Fermi velocity of TiRu (CsCl type) as a function of strain along [001] under uniaxial stress

The aim is to establish the strain along [001] under uniaxial stress for which the Fermi velocity of TiRu (CsCl type) lies within 0.01 ×10⁵ m/s of 6.58 ×10⁵ m/s. To this end, runs at several settings were made with PBE in Elk 10.4.9. Structural relaxation preceded these calculations and was carried out with PBEsol. It should be understood that results can be obtained solely at 0, +1, +2 and +3 %.

The search begins at 0 %, where the value obtained is 6.64 ×10⁵ m/s. The search began at a setting at the edge of the range, where the value proved too high. This leaves settings on a single side, of which +1 % comes next. Its result is 6.58 ×10⁵ m/s. It agrees with the target of 6.58 ×10⁵ m/s within the tolerance, which concludes the search.